The question is this. At what share of Li replaced by Ag does the volume per atom of LiBeP (P4/nmm) reach 13.05 Å³, within 0.08 Å³? We answer it with PET-OMat-S calculations in UPET 0.3.1. The available settings are 0, 25, 50, 75 and 100 %. No others can be run.

Run one, at 100 %, returns 14.57 Å³. Starting at an extreme setting gave a value that was too high. Only one direction is now open. The next run uses 75 % and returns 14.20 Å³. The value moved towards the target but did not reach it. So we carry on to 50 %. It gives 13.75 Å³. A straight line through the last two runs reaches the target at about 11 %. The nearest setting available is 0 %. It gives 13.00 Å³. That is close enough to 13.05 Å³. The search stops after four runs.